Which of 13 point defects in crystals that contain lithium has a substitution energy of 1.567 eV, within 0.200 eV? We calculate the substitution energy for one candidate at a time, with MACE-MPA-0 in MACE. We already know the change in volume per atom of every candidate from earlier calculations. Here they are.

| candidate | crystal structure | defect | change in volume (%) |
|---|---|---|---|
| CaLi4CdGe2 | R-3m | Sc-doped, cell of 32 atoms | -1.8 |
| LiPd2Sn | Heusler | Au-doped, cell of 32 atoms | 0.9 |
| Li2Mg | Cmcm | Cd-doped, cell of 36 atoms | -0.8 |
| NaLiNb2O6 | R3 | Mg-doped, cell of 40 atoms | -0.3 |
| Li2Al3AgO6 | C2/m | Zn-doped, cell of 36 atoms | 2.8 |
| Li3Zn | Fm-3m | As-doped, cell of 32 atoms | -2.1 |
| Li2ZnSnSe4 | I-4 | Fe-doped, cell of 32 atoms | -0.6 |
| LiNbO3 | R3c | Ga-doped, cell of 40 atoms | -0.3 |
| Li2GaAu | F-43m | Ge-doped, cell of 32 atoms | -0.1 |
| LiAgF2 | I-42d | Zn-doped, cell of 32 atoms | 1.9 |
| LiGa2Pd | Heusler | Ge-doped, cell of 32 atoms | 0.4 |
| Li2CoCl4 | Cmmm | Cu-doped, cell of 28 atoms | -0.4 |
| KNaLi2Se2 | P4mm | Sb-doped, cell of 24 atoms | 4.7 |

Among point defects in crystals that contain lithium, a larger change in volume per atom mostly goes with a higher substitution energy, as earlier results show. This guides our next pick.

We start with Zn-doped Li2Al3AgO6. The result is 4.136 eV.

This is too high. So we pick a crystal with a smaller change in volume per atom: Au-doped LiPd2Sn, with 0.9 %. It gives 0.606 eV.

We draw a straight line through the last two points. It predicts the target near a change in volume per atom of 1.4 %. The closest remaining candidate is Zn-doped LiAgF2 (1.9 %). Its result is 1.585 eV.

This crystal fits the target of 1.567 eV. We end the search here.